The task is to find, among 9 films with (110) faces, a crystal with an electron affinity of 3.57 eV, within 0.10 eV. Candidates are calculated one after another with PBE in Quantum ESPRESSO 7.5. The calculations use structures that had previously been relaxed with PBEsol. The band gap of each candidate is known from earlier calculations and is listed in the following table.

```
candidate      crystal structure                     film  band gap (eV)
HfSiO4(110)             I4_1/amd                    9.3 Å          4.585
TiSnS4(110)                    –    8 Å, S at the surface          0.616
ZnS(110)             zinc blende                   15.2 Å          2.390
BaO(110)               rock salt                   11.7 Å          1.549
GaP(110)             zinc blende                   15.4 Å          1.091
InN(110)                       –  11 Å, In at the surface          0.430
Pb5TeSe4(110)               C2/m                    8.2 Å          0.985
Ba2PtH6(110)                Cmce                    8.2 Å          2.055
Si4PN3O2(110)                  –    9 Å, P at the surface          1.948
```

Since earlier results for films with (110) faces show that a larger band gap mostly comes with a smaller electron affinity, the candidates are chosen with this in mind. The calculation for GaP(110), the first candidate, yields 4.20 eV. Too high. We move to a larger band gap and take Si4PN3O2(110), whose band gap is 1.948 eV. The result is 3.85 eV. A straight line through the last two results puts the target at a band gap of about 2.634 eV. Of the remaining candidates, ZnS(110) comes nearest (2.390 eV), and it gives 3.64 eV. With this value the target of 3.57 eV is met within the tolerance, and this crystal is taken as the one sought.